For Pt3Se4S2 (P3m1), the share of Se replaced by Br is sought at which the density of states near the Fermi level equals 0.21 states/eV per atom within a tolerance of 0.01 states/eV per atom. The calculations are done with PBE in GPAW. Before these calculations, the structures were relaxed with PBE+D3(BJ). Calculations can be carried out only at the following settings: 0, 3.57, 6.25 and 25 %.

The first run, at 6.25 %, gives 0.26 states/eV per atom.

As the value exceeds the target and one point gives no direction, a second calculation is carried out at 0 %. It yields 0.21 states/eV per atom. This meets the target: at 0 %, the result is 0.21 states/eV per atom, after two runs in total.